Search over pressure for the band gap of MgZnO2 (P3m1)

Target: band gap of 1.871 eV for MgZnO2 (P3m1), within 0.006 eV. Setting to vary: pressure. Calculations with vdW-DF-cx in SIESTA. The available settings are 0, 1.5, 3 and 6 GPa. Nothing in between can be run.

Run 1, at 6 GPa, gives 1.952 eV. The first run used the setting at one end of the range. Its value was too high. Only settings on one side are left, so 1.5 GPa is next. It gives 1.869 eV. This is within the tolerance of the target. The search ends. Interpolating between runs, exactly 1.871 eV would come at about 1.61 GPa.